# Finding the pressure that gives Ge (P6_3/mmc) a chosen basal-plane thermal expansion coefficient at 300 K

The question here is at which pressure the basal-plane thermal expansion coefficient at 300 K of Ge (P6_3/mmc) reaches 3.78 ×10⁻⁶/K, within 0.20 ×10⁻⁶/K. I answered it with PBEsol calculations in VASP 6.6.1. Results can be computed for 0, 1.5, 3 and 6 GPa, but not for any other setting.

The first run, at 0 GPa, gives 5.62 ×10⁻⁶/K. A value above the target at the end of the range leaves only one direction open. The run with 3 GPa comes next and gives 3.82 ×10⁻⁶/K. This is within the tolerance. The search is complete.